This search looks for the pressure that brings the lattice parameter a of NiSbS3 (C2/m) to 6.73 Å, to within 0.01 Å, using rVV10 calculations in the unnamed plane-wave code. Only the settings 0, 1.5, 3 and 4.5 GPa are supported for runs.

The first run, at 3 GPa, gives 6.68 Å. The result is too low, and because pressure usually shortens the lattice parameters, the search moves to 0 GPa. This run gives 6.78 Å. The last two runs define a straight line that meets the target at about 1.5 GPa. The nearest possible setting, 1.5 GPa, yields 6.73 Å. With this result inside the tolerance, the workflow finishes after three runs.